The question is at which biaxial strain in the (0001) plane the density of Al3GaO6 (R3) reaches 4.664 g/cm³, within 0.010 g/cm³. Calculations with LDA in VASP answer it. Calculations are available only at -1.5, -0.75, 0, +0.75 and +1.5 %.

We begin with a run at 0 %. This gives 4.741 g/cm³. The current value is too high. From physics, stretching a crystal usually lowers its density. The search therefore moves to +1.5 %. This run gives 4.643 g/cm³.

The target lies between the results at 0 % and +1.5 %. The next run is therefore at +0.75 %, which lies between them. It gives 4.692 g/cm³. The search ends without a match. The target 4.664 g/cm³ falls between the results of the neighbouring settings +0.75 % and +1.5 %. Neither lies within the tolerance. The best of the two is +1.5 %, at 4.643 g/cm³. Interpolating linearly, the target would be reached near +1.18 %.